At which biaxial strain in the (0001) plane does the Fermi velocity of PtSe2 (CdI2 type) equal 4.473 ×10⁵ m/s, within 0.020 ×10⁵ m/s? The question is answered by LDA calculations in SIESTA. No settings other than -2.25, -1.5, -0.75 and 0 % are accessible to calculation.

At 0 %, the first run yields 4.699 ×10⁵ m/s. At the limit of the range the value obtained was higher than required. The search therefore moves inward to −0.75 %, for which the calculation gives 4.595 ×10⁵ m/s.

A straight line through the last two runs reaches the target at about −1.63 %. The nearest available setting, −1.5 %, gives 4.478 ×10⁵ m/s. As this is within the tolerance of the target value, no further runs were made. The search required three runs.